The electron affinity of sheets that contain germanium: a targeted search

Aim of this experiment: find, among 17 sheets that contain germanium, one with an electron affinity of 5.17 eV (tolerance 0.10 eV). Method: rev-vdW-DF2 in VASP, one candidate after the other. The table below lists the mean nearest-neighbour distance of each candidate, known from earlier calculations.

```json
[
  {"candidate": "Ge2Bi2Se5", "form": "2 layers", "mean nearest-neighbour distance (Å)": 2.8460},
  {"candidate": "GeSnSe4", "form": "single layer", "mean nearest-neighbour distance (Å)": 2.6221},
  {"candidate": "GeS", "form": "2 layers", "mean nearest-neighbour distance (Å)": 2.4365},
  {"candidate": "Ge2BrN", "form": "2 layers", "mean nearest-neighbour distance (Å)": 2.1774},
  {"candidate": "GeSnSeS", "form": "2 layers", "mean nearest-neighbour distance (Å)": 2.5544},
  {"candidate": "GeC", "form": "turned 180°, C over C", "mean nearest-neighbour distance (Å)": 1.8652},
  {"candidate": "Ge4Se3S", "form": "single layer", "mean nearest-neighbour distance (Å)": 2.5078},
  {"candidate": "Ge4SeS3", "form": "single layer", "mean nearest-neighbour distance (Å)": 2.4542},
  {"candidate": "Ge2Sb2S5", "form": "2 layers", "mean nearest-neighbour distance (Å)": 2.6892},
  {"candidate": "Al2Ge2S5", "form": "single layer", "mean nearest-neighbour distance (Å)": 2.5155},
  {"candidate": "GeSn2Se6", "form": "2 layers", "mean nearest-neighbour distance (Å)": 2.6599},
  {"candidate": "GeSnTeSe", "form": "4 layers", "mean nearest-neighbour distance (Å)": 2.7245},
  {"candidate": "Ge4TeSeS2", "form": "single layer", "mean nearest-neighbour distance (Å)": 2.5184},
  {"candidate": "GeSnSe2", "form": "single layer", "mean nearest-neighbour distance (Å)": 2.6331},
  {"candidate": "Ge3Sb2O9", "form": "single layer", "mean nearest-neighbour distance (Å)": 1.7908},
  {"candidate": "Ge2SeS", "form": "3 layers", "mean nearest-neighbour distance (Å)": 2.4852},
  {"candidate": "GeSnBi4Te8", "form": "single layer", "mean nearest-neighbour distance (Å)": 3.0579}
]
```

For sheets that contain germanium, earlier results indicate that the electron affinity is mostly larger when the mean nearest-neighbour distance is larger. The next candidate is chosen with this in mind.

We begin with Ge3Sb2O9. Result: 2.54 eV. That is too low, so a crystal with a larger mean nearest-neighbour distance is next: Ge2Sb2S5, with a mean nearest-neighbour distance of 2.6892 Å. It gives 5.10 eV. This crystal is therefore the one we were looking for, and the search ends after two runs.